The question was at which strain along [111] under uniaxial stress the mean nearest-neighbour distance of W (Pm-3n) reaches 2.5904 Å, within 0.0001 Å. It was answered by calculations with PBEsol in Quantum ESPRESSO 7.5. The answer has to be looked for among -2, -1, 0, +1 and +2 %, since runs are possible at these settings only.

First, a run at 0 % was made, giving 2.5899 Å. It is known that stretching a crystal usually moves its atoms apart. With the current value too low, the search was therefore moved to +1 %, where 2.5901 Å was found.

From a straight line through the last two runs, the target is expected at about +2.5 %. The closest available setting is +2 %, and it gave 2.5904 Å. With this result the target of 2.5904 Å is reached within the tolerance, and the search was ended after three runs.